# Searching over the strain along [1-100] under uniaxial stress for a wanted minimum direct gap of MoSeS (P6_3mc)

Here we search for the strain along [1-100] under uniaxial stress that gives MoSeS (P6_3mc) a minimum direct gap of 1.63 eV, to within 0.01 eV. The calculations are done with LDA, using FLEUR MaX-R8.1. The atomic positions and cell shapes come from an earlier relaxation with PBE+D3(BJ). Only the following settings are open to us for calculations: -0.8, 0, +0.8 and +1.6 %. Any answer must come from one of these.

Our first calculation is at 0 %, and the result is 1.59 eV. The result is lower than we want, but one run cannot tell us the direction to take. We therefore make a second run at +0.8 %, which gives 1.56 eV. A linear estimate from the last two runs puts the target at about −1.07 %. The nearest setting we can use is −0.8 %, which gives 1.62 eV. That result lies within the tolerance, and we can stop here. The search took three runs.

To keep track of the steps, all runs are collected here in the order they were carried out.

\begin{tabular}{lr}
\hline
strain (\%) & minimum direct gap (eV) \\
\hline
0 & 1.59 \\
0.8 & 1.56 \\
-0.8 & 1.62 \\
\hline
\end{tabular}